Finding the share of O replaced by P at which La2O3 (P-3m1) reaches a wanted maximum gap near the Fermi level

Using the unnamed code with r2SCAN, we search for the share of O replaced by P at which the maximum gap near the Fermi level of La2O3 (P-3m1) equals 1.488 eV, allowing 0.300 eV. All structures had been relaxed with PBE before these calculations. Runs can be performed at 0, 5.56, 11.11 and 16.67 %, but not at any intermediate setting.

Our first run is at 5.56 % and gives 2.571 eV. That is above the target. A second run, at 11.11 %, gives 2.520 eV and shows the direction. We moved in the right direction but fell short, and try 16.67 % next. It gives 0.843 eV. No available setting meets the tolerance. The neighbours 11.11 % and 16.67 % bracket the target of 1.488 eV, and 16.67 % comes closest at 0.843 eV. Linear interpolation puts the target near 14.5 %.